The volume per atom of Cs (bcc) depends on the pressure. Target: 28.6 Å³, tolerance 1.0 Å³. Each run is a PBEsol calculation in the unnamed code. Runs are possible at 0, 0.9, 2.1, 4.5, 9, 15, 22.5 and 30 GPa only.

First run, at 2.1 GPa: 66.7 Å³. The value so far is too high. Since pressure lowers the volume per atom, the next setting is 9 GPa. It gives 33.8 Å³.

The step was too small. Going further, to 15 GPa, gives 28.9 Å³. The target was 28.6 Å³. This result is within the tolerance, so the search stops.